The task is to pick, from 13 films that contain magnesium, the one whose surface energy is 0.729 J/m² within 0.080 J/m². We work through the candidates one by one, using PET-MAD-S 1.6+D3(BJ) in UPET.

Here is the mean nearest-neighbour distance for each candidate, as found in earlier calculations.

| candidate | crystal structure | film | mean nearest-neighbour distance (Å) |
|---|---|---|---|
| Mg2HgTe2Se(100) | Imm2 | 6.7 Å | 2.67 |
| MgZnF4(010) | Cmmm | 13.5 Å | 1.96 |
| Mg2CdO3(100) | C2/m | 13.2 Å | 2.11 |
| MgZn4SeS4(11-20) | R3m | 7.8 Å | 2.30 |
| SrMg2Bi2(11-20) | P-3m1 | 7.2 Å | 2.98 |
| Mg6Te5Se(10-10) | P-3m1 | 3.6 Å | 2.65 |
| MgZn3Hg2O6(100) | C2 | 15.2 Å | 1.97 |
| MgSiN2(010) | Pna2_1 | 13.0 Å | 1.79 |
| MgCd3O4(010) | Amm2 | 4.3 Å | 2.03 |
| Mg2Ge(110) | antifluorite | 9.0 Å | 2.69 |
| Ba2MgSO6(110) | Fm-3m | 5.5 Å | 1.91 |
| Mg2SiSnN4(100) | I-4 | 7.1 Å | 1.85 |
| MgHg2Te2S(100) | Imm2 | 6.7 Å | 2.62 |

Earlier results for films that contain magnesium show that those with a larger mean nearest-neighbour distance mostly have a lower surface energy. We can use this to guide our choice.

We start with MgZnF4(010). The calculation gives 0.820 J/m². Too high. The next candidate should have a larger mean nearest-neighbour distance, so we take MgCd3O4(010), at 2.03 Å, and get 2.542 J/m². The result for MgCd3O4(010) moved away from the target, against the rule of thumb. So the mean nearest-neighbour distance is not all that counts, and we go on with the search. To bring the value down toward the target, we try Mg2Ge(110), with a larger mean nearest-neighbour distance of 2.69 Å. The result is 1.072 J/m². If the mean nearest-neighbour distance and the result were linked by a straight line, the target would sit at about 2.84 Å. We choose SrMg2Bi2(11-20), whose mean nearest-neighbour distance of 2.98 Å is closest, and get 0.753 J/m². This lies within the tolerance, so the search ends with this crystal.